**Matching a target substitution energy among point defects in crystals that contain boron**

The aim is to find, among 12 point defects in crystals that contain boron, a crystal with a substitution energy of 0.413 eV within 0.100 eV. Candidates are calculated one after another with PBEsol in VASP 6.6.1.

Earlier calculations give the distance to the site's neighbours for every candidate, as shown in the table.

```
candidate	crystal structure	defect	mean distance to neighbours (Å)
Al4B3As6N	Cm	In-doped, cell of 42 atoms	2.579
MoB	Cmcm	Mn-doped, cell of 28 atoms	2.281
B4PN3	Pmm2	Si-doped, cell of 32 atoms	1.908
V3B2	P4/mbm	Ti-doped, cell of 30 atoms	2.288
VMoB4	Pmmm	W-doped, cell of 24 atoms	2.366
B2PN	P3m1	Si-doped, cell of 48 atoms	1.909
B3PN2	P3m1	C-doped, cell of 24 atoms	1.626
VB2	P6/mmm	P-doped, cell of 24 atoms	1.862
Mg3Ni20B6	Fm-3m	Pt-doped, cell of 29 atoms	2.160
NbB2	P6/mmm	Ti-doped, +1.2% biaxial strain in the (0001) plane, cell of 24 atoms	2.408
In5BP2N4	P3m1	Sn-doped, cell of 36 atoms	2.123
K3Nb3B2O12	P31m	Cs-doped, cell of 40 atoms	3.126
```

For point defects in crystals that contain boron, earlier results suggest that the distance to the site's neighbours and the substitution energy tend to move in opposite directions. Candidates with a larger distance to the site's neighbours are therefore expected to have a lower substitution energy.

1. For P-doped VB2, the first candidate, the calculated substitution energy is 3.375 eV.
2. Too high. A larger distance to the site's neighbours should help, so Cs-doped K3Nb3B2O12 (3.126 Å) comes next and yields 0.317 eV.

With this result, the search has found its crystal after two runs.